**Finding the pressure at which NaN3 (R-3m) reaches a chosen volume per atom**

Our question concerns NaN3 (R-3m): for which pressure is its volume per atom equal to 11.4 Å³, within a tolerance of 0.1 Å³? We answer it by calculation, using GPAW 26.7.0 with r2SCAN. It should be kept in mind that runs are possible at 0, 2.5, 5, 7.5 and 10 GPa and at no other settings.

At 0 GPa, the calculated value is 14.3 Å³. The value so far is too high. We know that pressure lowers the volume per atom, so the next setting to try is 5 GPa. It gives 12.5 Å³.

A straight line through the last two results reaches the target at about 8.1 GPa. The nearest available setting is 7.5 GPa, which gives 11.9 Å³. A linear estimate from the last two runs places the target near 9.6 GPa. The closest setting we can use is 10 GPa, and there the result is 11.4 Å³. The value agrees with the target of 11.4 Å³ within the tolerance, which concludes the search after four runs.